Screening crystals of space group F-43m for a given mean nearest-neighbour distance

This section identifies which of 8 crystals of space group F-43m reaches a mean nearest-neighbour distance of 2.58 Å to within 0.02 Å. Each candidate is calculated in turn with PBEsol in GPAW. Below, each candidate is listed with its known mean atomic mass.

| candidate | mean atomic mass (u) |
|---|---|
| BaCaZrNbO6 | 45.8 |
| SrTiCuH6 | 22.8 |
| MnNiPdGe | 73.2 |
| KCaZrTaO6 | 44.7 |
| CsRbInCuCl6 | 60.9 |
| Zn4GaRe | 86.2 |
| InAu4Sb | 170.7 |
| KLaHfTiO6 | 50.0 |

Earlier results for crystals of space group F-43m show that those with a higher mean atomic mass mostly have a larger mean nearest-neighbour distance. This guides the choice of candidates.

InAu4Sb is calculated first and gives a mean nearest-neighbour distance of 2.94 Å. The value is too high. We therefore turn to Zn4GaRe, whose mean atomic mass is lower at 86.2 u, and obtain 2.57 Å. The search is thus complete after two runs, with this crystal as the result.